Which of 8 crystals that contain iodine has a bulk modulus of 41.8 GPa, within 0.9 GPa? We calculate the bulk modulus one candidate at a time with PET-MAD-S 1.6+D3(BJ) in UPET. The table below lists the volume per atom for each candidate, taken from earlier calculations.

| candidate | structure | volume per atom (Å³) |
|---|---|---|
| SnPb3I8 | P2/m | 42.21 |
| Bi4Se3SI4 | Pm | 32.55 |
| ZrHfI8 | P2 | 40.12 |
| Ag4I3Cl | Pm-3m | 26.70 |
| SnPI | Cm | 30.76 |
| ZnCdAsI | P3m1 | 28.84 |
| BiSbI6 | P312 | 41.67 |
| Sb2TeSI2 | Pmn2_1 | 32.92 |

Earlier results for crystals that contain iodine show that those with a larger volume per atom mostly have a lower bulk modulus, which helps choose where to look next.

The first candidate is ZrHfI8, and its bulk modulus comes out as 11.9 GPa. Below the target. Ag4I3Cl has a smaller volume per atom, 26.70 Å³, and gives 41.3 GPa. So this is the one, and no further candidates need checking.